## Screening crystals that contain zinc for a target band gap

Which of 9 crystals that contain zinc has a band gap of 3.0 eV, within 0.1 eV? We calculate the band gap for one candidate at a time with LDA in GPAW.

The mean atomic mass is already known for each candidate:

```
candidate,mean atomic mass (u)
Zn2Cd2SeS3 (P3m1),66
V2ZnCdO7 (C2),36
LaZn3As2P (P-6m2),74
ZnIn2Se4 (I-4),87
CaZn3O4 (Pm-3m),38
MgZnCd4SeS5 (Pm),65
Zn3HgSeS3 (P3m1),71
Zn3CdSe4 (Cm),78
Cs2Zn2B2AsP3O16 (P1),32
```

The search relies on a rule for crystals that contain zinc. From earlier results, those with a higher mean atomic mass mostly show a smaller band gap.

1. The first candidate is CaZn3O4. Its band gap comes out as 0.9 eV.
2. This falls short. The next candidate, Cs2Zn2B2AsP3O16, has a lower mean atomic mass of 32 u. Its result is 4.5 eV.
3. By a straight line through the last two points, the target lies at a mean atomic mass near 34 u. We pick V2ZnCdO7, with 36 u. It gives 2.3 eV.

No crystal was found. The mean atomic mass of the wanted crystal is expected to lie between 32 u and 36 u, given the results and the rule that guided the search. None of the remaining candidates falls there. The nearest value came from V2ZnCdO7: 2.3 eV. The search used three runs in total.